# The volume per atom of CrMoSe6 (Pm) as a function of pressure

The task is to find the pressure at which CrMoSe6 (Pm) has a volume per atom of 29.208 Å³, to within 0.200 Å³. Calculations with rVV10, run in the unnamed plane-wave code, are used for this. Only the settings 0, 1.5, 3 and 4.5 GPa can be computed.

The search starts at 3 GPa. The result there is 25.444 Å³. The current value is too low, and pressure lowers the volume per atom. Accordingly, 0 GPa is chosen next. It gives 29.110 Å³. This meets the target of 29.208 Å³ within the tolerance. The search is complete.